What we want is the isotropic strain at which CsPbCl3 (cubic perovskite) has a shortest interatomic distance of 2.713 Å, give or take 0.004 Å. To find it, we run LDA calculations in the unnamed code. Here the choice is fixed in advance: a run is possible at -3, -2.4, -1.8, -1.2, -0.6 and 0 % and at no other setting.

Our first run is at 0 %, and it returns 2.760 Å.

So far the result is too high. We know that stretching the lattice lengthens the bonds. That points us to -1.8 %, which comes out at 2.711 Å. Close enough to 2.713 Å, and the search ends after two runs.